Finding the pressure at which CdSnO2 (P2_1/m) reaches a target lattice parameter a

Target: a lattice parameter a of 5.05 Å for CdSnO2 (P2_1/m), within 0.01 Å. Setting to vary: pressure. Each value is calculated with PBE in VASP. Only 0, 2, 4 and 8 GPa can be used as settings.

The first run is at 2 GPa. It gives 5.10 Å.

The current result is too high. We know that pressure usually shortens the lattice parameters. So we move to 4 GPa. The result there is 5.05 Å.

The result lies within the tolerance, so the search is over.